# Looking through crystals that contain niobium for a set maximum zone-centre phonon frequency without LO shift

Here are 10 crystals that contain niobium. We want one whose maximum zone-centre phonon frequency without LO shift comes to 834.16 cm⁻¹, within 20.00 cm⁻¹. Candidates are calculated one after another with PET-MAD-S 1.6 in UPET 0.3.1. Previous work has computed the mean nearest-neighbour distance for each candidate. The table collects these values.

| candidate | structure | mean nearest-neighbour distance (Å) |
|---|---|---|
| NbCrN | P4/nmm | 2.077 |
| NbAl2WN4 | P3m1 | 1.918 |
| NbGa3 | I4/mmm | 2.682 |
| TaNbMoP3 | Amm2 | 2.495 |
| Zr2HfNbSi4 | Pmmm | 2.676 |
| Ta3NbC4 | Pmmm | 2.223 |
| Ta2NbWO8 | P2/m | 1.996 |
| NbMo2Si6 | C2/m | 2.610 |
| Ta2Nb3N5 | P-6m2 | 2.223 |
| NbW6 | Fmmm | 2.742 |

In earlier results for crystals that contain niobium, those with a larger mean nearest-neighbour distance mostly had a lower maximum zone-centre phonon frequency without LO shift. This rule shapes which candidate comes next.

The first candidate is TaNbMoP3. Its maximum zone-centre phonon frequency without LO shift comes out at 411.90 cm⁻¹. This is below the target. A candidate with a smaller mean nearest-neighbour distance should help, and NbAl2WN4 has one, at 1.918 Å. Its result is 843.70 cm⁻¹. That result is close enough to the target of 834.16 cm⁻¹. The search ends with this crystal.